**Crystals of the WC type screened for a wanted minimum optical phonon frequency**

The aim was to find, among 11 crystals of the WC type, a crystal with a minimum optical phonon frequency of 74.3 cm⁻¹ within 2.0 cm⁻¹. Calculations used EAM in LAMMPS, one candidate after another.

The table below lists the mean nearest-neighbour distance of each candidate from earlier calculations.

| candidate | mean nearest-neighbour distance (Å) |
|---|---|
| CoPt | 2.574 |
| FePd | 2.658 |
| AgPd | 2.795 |
| AgPt | 2.734 |
| CoPd | 2.641 |
| CoAg | 2.719 |
| CuAg | 2.738 |
| CoCu | 2.520 |
| NiAg | 2.727 |
| TaCu | 2.697 |
| NiPd | 2.654 |

For crystals of the WC type, earlier results show that the minimum optical phonon frequency is mostly lower where the mean nearest-neighbour distance is larger. The search made use of this.

The first candidate is CoCu. Its minimum optical phonon frequency is 118.1 cm⁻¹.

The value is too high. The next candidate, TaCu, has a larger mean nearest-neighbour distance of 2.697 Å and gives 74.5 cm⁻¹.

The result is within the tolerance, so the search ends with this crystal after two runs.